### Progress report: biaxial strain in the (100) plane and the volume per atom of Sc5InN6 (Cmmm)

My target is a volume per atom of 11.565 Å³ for Sc5InN6 (Cmmm), with a tolerance of 0.020 Å³. I vary the biaxial strain in the (100) plane and calculate each setting with PET-OMAD-S in UPET. For this question I am limited to the settings -0.75, 0, +0.75 and +1.5 %, and I cannot place runs between them.

My first calculation was at -0.75 %. The result is 11.266 Å³. The value so far was too low. Since stretching a crystal usually gives it more volume, I moved to +0.75 %, on the side this points to, and obtained 11.510 Å³. The direction was right, but the step was too short. The next run, further on at +1.5 %, gives 11.634 Å³. The results for +0.75 % and +1.5 %, two neighbouring settings, bracket the target of 11.565 Å³, but both are outside the tolerance, so the search ends without a match. My closest result is 11.510 Å³, for +0.75 %. A straight line between the two results meets the target at about +1.08 %.